# Selecting from crystals that contain silicon by minimum direct gap

Among 12 crystals that contain silicon, one with a minimum direct gap of 4.32 eV (tolerance 0.20 eV) is sought. Candidates are calculated one after the other with PBE in VASP. The table below gives the mean nearest-neighbour distance of the candidates, as obtained in earlier calculations.

```
candidate        mean nearest-neighbour distance (Å)
HfSi3O8 (P3)                                  1.6507
ZnHgSiSe4 (I-4)                               2.3931
Cd2SiGeO6 (R3)                                1.9143
TiSi3O8 (C2)                                  1.6430
Mg2SiSnN4 (I-4)                               1.8970
Mg6SiGe2 (Immm)                               2.7613
TiSiSe4 (P2)                                  2.3197
Mg2SiO4 (P-3m1)                               1.7378
TiSi3O8 (P3)                                  1.6401
HfSiGe2O8 (P-1)                               1.8652
SiGeS4 (P2_1)                                 2.1627
ZrSiO4 (I-4m2)                                1.8454
```

Among crystals that contain silicon, a larger mean nearest-neighbour distance has mostly gone together with a smaller minimum direct gap in earlier results. The search uses this as a guide. Starting with Mg6SiGe2, we obtain a minimum direct gap of 0.41 eV. This is too low, so a crystal with a smaller mean nearest-neighbour distance is next: ZrSiO4, whose mean nearest-neighbour distance is 1.8454 Å. It gives 3.47 eV. Since the value is too low, the next candidate is TiSi3O8 (C2), with a smaller mean nearest-neighbour distance of 1.6430 Å. Its result is 4.39 eV. This crystal therefore meets the requirement, which completes the search.